## Searching crystals of space group Cm for a wanted Young's modulus

The goal is to find, among 11 crystals of space group Cm, one with a Young's modulus of 29.22 GPa to within 5.00 GPa. We compute the Young's modulus candidate by candidate, using MACE-MPA-0+D3(BJ) in MACE.

We can write down the mean nearest-neighbour distance for each candidate, since earlier calculations already give it:

```
candidate    mean nearest-neighbour distance (Å)
HfSnSe2S2                                   2.60
MgZnCd2Se4                                  2.54
YGaInN3                                     2.05
Rb2KNaS6                                    2.51
AlGa3O6                                     1.86
Y2Al3GaN6                                   1.96
Bi2Sb4Te9                                   3.05
Al5InAs5P                                   2.43
Cd4TeSe2S                                   2.63
GaIn4Sb3As2                                 2.64
Mg3Cd3Te5Se                                 2.74
```

Earlier results for crystals of space group Cm show that those with a larger mean nearest-neighbour distance mostly have a lower Young's modulus, so we use that to choose. The search opens with HfSnSe2S2, with a Young's modulus of 56.50 GPa. The result exceeds the target, and the search turns to a larger mean nearest-neighbour distance. The choice is Mg3Cd3Te5Se, at 2.74 Å, which yields 31.34 GPa. Here we have it: this crystal is the one we wanted.